We sought the strain along [111] under uniaxial stress at which the band gap of SrTiO3 (cubic perovskite) reaches 3.25 eV, within 0.01 eV, using G0W0@PBE calculations in ABINIT 10.8.3. The structures employed here were taken from earlier relaxations performed with LDA. Runs are available at -4.5, -3, -1.5 and 0 % and at no other settings.

The initial setting of −1.5 % results in 3.33 eV. This is too high, and since a single run does not indicate which direction to take, a second run was performed at −3 %. It gives 3.25 eV. As this falls within the tolerance, the search stops, having taken two runs in total.